The goal is a maximum zone-centre phonon frequency without LO shift of 116.4 cm⁻¹, within 7.0 cm⁻¹, among 12 crystals that contain selenium. The candidates are calculated one by one with rVV10 in the unnamed code. The table below collects the mean nearest-neighbour distance for every candidate, taken from earlier calculations.

| candidate | structure | mean nearest-neighbour distance (Å) |
|---|---|---|
| GeSnBi4Se8 | C2/m | 2.91 |
| HgSnTeSe | R3m | 3.03 |
| Ti2TeSe2S | P3m1 | 2.59 |
| GaSe | P6_3/mmc | 2.50 |
| Sc2GeSe4 | R3m | 2.66 |
| SeC | P2_13 | 1.71 |
| MoTeSe | P-6m2 | 2.67 |
| Pb2SeO | P-4m2 | 2.78 |
| ReSeS | R3m | 2.47 |
| GeBi3SbSe7 | P3m1 | 2.91 |
| Ge4Se3S | Pm | 2.57 |
| W2TeSe3 | P3m1 | 2.61 |

Among crystals that contain selenium, a larger mean nearest-neighbour distance has mostly gone together with a lower maximum zone-centre phonon frequency without LO shift in earlier results. We use this to choose the next candidate.

For GeBi3SbSe7, the first candidate, the calculation yields 183.8 cm⁻¹.

That is too high, so a crystal with a larger mean nearest-neighbour distance is next: HgSnTeSe, whose mean nearest-neighbour distance is 3.03 Å. It gives 116.1 cm⁻¹.

That matches the target of 116.4 cm⁻¹ closely enough, and this crystal is the one the search was after.